Using CP2K 2026.2 at the optB88-vdW level, we search for the pressure that brings the band gap of ZrPbSeO2 (P4/mmm) to 1.000 eV within 0.005 eV. Geometry relaxation had been carried out with PBEsol before these calculations. We considered exclusively the values 0, 2.5, 5 and 7.5 GPa.

A first calculation at 0 GPa returns 1.068 eV.
An initial calculation at the limit of the range gave a value above the target. Only settings in one direction are therefore left, and 5 GPa follows with 1.000 eV.
This value is within the tolerance, and the search stops here after two runs.